The question for MgHgTeSe (R3m) is which thickness of a film with (11-20) faces puts its electron affinity at 4.17 eV, allowing 0.01 eV either way. We find out with r2SCAN+D4 calculations in the unnamed code. The calculations start from structures that had already been relaxed with PBE. Only the settings 6.7, 9, 11.2 and 13.5 Å were available for the calculations.

At 11.2 Å, the first calculation gives 4.09 eV. The result falls short of the target, and one run gives no direction, so the next run is at 6.7 Å. It gives 3.90 eV. The step went in the wrong direction. We turn around and run at 13.5 Å, which gives 4.18 eV. With this result inside the tolerance, we can stop the search.